Finding the strain along [11-20] under uniaxial stress that gives Ga2CO (P3m1) a chosen volume per atom

The aim here is to find the strain along [11-20] under uniaxial stress that gives Ga2CO (P3m1) a volume per atom of 12.745 Å³, within 0.004 Å³. All runs use PET-OMat-S, in UPET 0.3.1. The available runs are limited to -1.5, -1, -0.5 and 0 %.

At 0 %, the first run gives 12.772 Å³.
The result so far is too high. Since stretching a crystal usually gives it more volume, the next setting is -0.5 %. It gives 12.744 Å³.
The result is close enough to the target. The search took two runs.